Goal: a defect formation energy of 5.354 eV (tolerance 0.500 eV) among 16 point defects in crystals that contain magnesium. Method: LDA in VASP 6.6.1, one candidate per run.

From earlier calculations I already have the outward shift of the neighbours for every candidate, as shown in the following table.

| candidate | crystal structure | defect | mean outward shift of neighbours (Å) |
|---|---|---|---|
| Mg3Zn2CdO6 | P3m1 | Zn vacancy (site 1 of 2), cell of 35 atoms | 0.3 |
| Mg2NbAlO6 | R3 | Al vacancy, cell of 39 atoms | 0.2 |
| MgZnCd4Se6 | Pm | Se vacancy (site 2 of 6), cell of 23 atoms | -0.3 |
| Mg2TiGeO6 | R3 | Ge vacancy, cell of 39 atoms | 0.2 |
| Mg2ZnO3 | P-3m1 | Zn vacancy, cell of 47 atoms | 0.1 |
| Mg3Zn2O5 | C2/m | Mg vacancy (site 2 of 2), cell of 29 atoms | 0.2 |
| Sr2MgWO6 | I4/m | Mg vacancy, cell of 39 atoms | 0.1 |
| KMgSb | P4/nmm | Sb vacancy, cell of 23 atoms | -0.1 |
| MgZnCdHgTe4 | I-4 | Zn-on-Mg antisite, cell of 32 atoms | -0.1 |
| MgZn4CdO6 | R3 | Zn vacancy (site 1 of 2), cell of 23 atoms | 0.3 |
| MgZnF4 | Cmmm | Zn-on-Mg antisite, cell of 24 atoms | 0.0 |
| Mg3Hf3Tl2 | Amm2 | Mg-on-Tl antisite (site 1 of 2), cell of 32 atoms | 0.0 |
| Mg3ZnO4 | R-3m | Zn vacancy, cell of 31 atoms | 0.1 |
| Mg2Zn3CdS6 | P3m1 | S vacancy (site 2 of 6), cell of 35 atoms | -0.2 |
| MgSiO3 | Pnma | Si vacancy, cell of 39 atoms | 0.2 |
| MgAg | R-3m | Mg vacancy, cell of 31 atoms | 0.0 |

Among point defects in crystals that contain magnesium, earlier results indicate that a larger outward shift of the neighbours usually comes with a higher defect formation energy. This tells me which candidate to try.

I started with the Se vacancy in MgZnCd4Se6 and obtained 2.705 eV.

Since the value falls short of the target, I took the S vacancy in Mg2Zn3CdS6, whose outward shift of the neighbours is larger at -0.2 Å. The result was 4.176 eV.

The result is below the target. Next came the Sb vacancy in KMgSb, with a larger outward shift of the neighbours of -0.1 Å, which gave 3.256 eV.

Contrary to the rule of thumb, the Sb vacancy in KMgSb lies further from the target. The outward shift of the neighbours is evidently not all that counts, and I went on with further candidates. To bring the value up, I picked the Zn-on-Mg antisite in MgZnF4, with a larger outward shift of the neighbours (0.0 Å), and got 3.959 eV.

The result is below the target. Next came the Zn vacancy in Mg2ZnO3, with a larger outward shift of the neighbours of 0.1 Å, which gave 5.030 eV.

This is the crystal the search was meant to find, and no further candidates need checking.